Using the unnamed code at the r2SCAN+rVV10+SOC level, we search for the share of Ti replaced by Pd that brings the lattice parameter c of TiO2 (I4_1/amd) to 9.5312 Å within 0.0100 Å. The accessible settings are limited to 0, 5.56, 10 and 25 %.

A first calculation at 10 % returns 9.4619 Å.

Below target after one run, the search continues at 5.56 %, with a result of 9.4909 Å.

Further along, at 0 %, the result is 9.5304 Å.

The result agrees with the target of 9.5312 Å within the tolerance, and the search is complete.

For reference, each run is given below in chronological order.

```
share replaced (%)   c (Å)
10                  9.4619
5.56                9.4909
0                   9.5304
```